**Candidates for a given Fermi velocity among crystals that contain rubidium**

It is to be found which of 8 crystals that contain rubidium reaches a Fermi velocity of 9.5 ×10⁵ m/s to within 0.1 ×10⁵ m/s. For this, PBEsol calculations in Quantum ESPRESSO 7.5 are run on one candidate at a time.

The table below lists the known mean atomic mass of each candidate.

```
candidate  structure  mean atomic mass (u)
RbO2          I4/mmm                    39
RbIrS2          R-3m                    85
RbGaSeO         Pmm2                    63
RbI3          I4/mmm                   117
RbBi          P4/mmm                   147
CsRb3          Fm-3m                    97
RbMnTe2        I-4m2                    99
Cs2Rb           Fmmm                   117
```

Among crystals that contain rubidium, a higher mean atomic mass has mostly been found together with a higher Fermi velocity in earlier results. The choice of the next candidate is guided by this.

A first calculation was made for RbMnTe2, giving 3.9 ×10⁵ m/s. Since the result was too low, RbBi was chosen next for its higher mean atomic mass of 147 u. A value of 9.6 ×10⁵ m/s was obtained. This crystal is therefore taken to be the one sought, and the search is concluded after two runs.